The aim is to find the biaxial strain in the (0001) plane at which Y2MgTe4 (P-6m2) attains a band gap of 1.170 eV, to within 0.005 eV. Calculations with revPBE in GPAW provide the answer. Runs are available at -1, 0, +1 and +2 % and at no other settings.

At 0 %, the first calculation yields 1.196 eV.

The value lies above the target. One run alone does not reveal the direction, so we try +2 % next and obtain 1.271 eV.

Drawing a straight line through the two latest results puts the target near −0.7 %. At −1 %, the closest setting on offer, the result is 1.173 eV.

This meets the target of 1.170 eV within the tolerance, so no further runs are needed.